A target effective electron mass: choosing among crystals that contain cadmium

The task: among 11 crystals that contain cadmium, find one with an effective electron mass of 0.15 mₑ, within 0.01 mₑ. Each candidate takes a PBE calculation in VASP 6.6.1, run one after another.

The table below lists the minimum direct gap of every candidate, taken from earlier calculations.

| candidate | structure | minimum direct gap (eV) |
|---|---|---|
| Zn5CdSeS5 | P3m1 | 1.20 |
| Mg2In2CdSiO8 | Cm | 1.41 |
| MgCdSn2O4 | Pm | 1.24 |
| BaCdSn2O6 | R3 | 1.44 |
| Mg3Zn2CdO6 | Pm | 1.21 |
| Mg4CdSe4S | Imm2 | 2.16 |
| ZnCdSnO4 | Pmc2_1 | 0.54 |
| RbCdF3 | cubic perovskite | 4.37 |
| BeCd2O3 | Imm2 | 0.49 |
| Al2CdSe4 | spinel | 1.29 |
| Mg3Cd5O8 | Pm | 0.63 |

For crystals that contain cadmium, earlier results suggest that the effective electron mass is mostly larger when the minimum direct gap is larger. We let this guide the search.

Candidate one is Mg3Zn2CdO6, and its effective electron mass is 0.23 mₑ.

That is too high, so the next crystal should have a smaller minimum direct gap: BeCd2O3, with 0.49 eV. It gives 0.15 mₑ.

This is the crystal we were looking for.